### Volume per atom of BaZnO2 (P3_121) as a function of share of Ba replaced by Pb

We look for the share of Ba replaced by Pb at which BaZnO2 (P3_121) has a volume per atom of 15.8 Å³. A deviation of up to 0.1 Å³ is accepted. Each run is a PBEsol calculation with SIESTA. Runs are only possible at 0, 33.3, 66.7 and 100 %.

Starting point: 0 %. This gives 16.6 Å³.

Run one sat at the edge of the available settings. The value it gave was too high. So the search can only move one way from here. Next up is 66.7 %, which gives 15.9 Å³.

This matches 15.8 Å³ within the tolerance. No further runs are needed.